For HfVMn (Imma), the transverse strain should reach −0.32 %, give or take 0.07 %. The setting varied is the strain along [001] under uniaxial stress, and each run uses PBE in GPAW. Runs are available only at the following settings: -2, -1, +1 and +2 %.

Starting at −2 %, the calculation gives 0.75 %. At this point the value is too high. We know that a crystal that is stretched in one direction usually shrinks across it. Following that, the next choice is −1 %, and the result is 0.37 %. A linear estimate from the last two runs points to about +0.8 %. The run is made at +1 %, the nearest available setting, and yields −0.36 %. That is within the tolerance, so the search ends here.